For Hf4CN3 (C2/m), the share of Hf replaced by Zr is sought that gives a lattice parameter b of 3.2053 Å, with a tolerance of 0.0008 Å. All runs use PBEsol in VASP. The protocol allows calculations at 0, 6.25, 12.5 and 25 % and at no intermediate or further settings.

At 25 % the first result is 3.2074 Å. The first run used an end setting of the range and its result was too high, so only settings on one side remain. The next is 6.25 %, which gives 3.1991 Å.

The target is bracketed by the runs at 6.25 % and 25 %. A run at 12.5 %, inside that range, gives 3.2035 Å. Settings 12.5 % and 25 % are neighbours, and the target of 3.2053 Å lies between their results. Neither result is acceptable. The closest is that for 12.5 %, namely 3.2035 Å, and linear interpolation between the two suggests the target would be met at about 18.3 %.